Using r2SCAN in VASP 6.6.1, I looked for the pressure that brings the mean nearest-neighbour distance of LiAl (Fd-3m) to 2.663 Å, to within 0.005 Å. Keep in mind that we can run it at 0, 2.5, 5 and 7.5 GPa, and at no other setting.

The first run, at 0 GPa, gave 2.740 Å. The value so far is too high. Since pressure usually brings the atoms closer together, the next setting belongs on the side that corrects this, so I tried 2.5 GPa, which gives 2.701 Å.

The linear estimate from the two latest runs is about 4.9 GPa. At 5 GPa, the nearest setting available, the result was 2.665 Å. This result is close enough to 2.663 Å, so no further runs are needed. The search took three runs in total.